This section searches for the biaxial strain in the (10-10) plane at which Si5SnC6 (P3m1) has a band gap of 0.148 eV, within 0.030 eV. The runs use PBEsol in VASP. The data set covers -3.6, -2.4, -1.2 and 0 % and no intermediate settings.

The first run, at 0 %, gives 0.681 eV. With the first run at an extreme setting and a result above the target, there is no room to go further out. The search continues with −2.4 % and obtains 0.349 eV.

The last two runs, joined by a straight line, point to about −3.9 %. The nearest setting available is −3.6 %, and it gives 0.148 eV. This is within the tolerance, so the search ends here.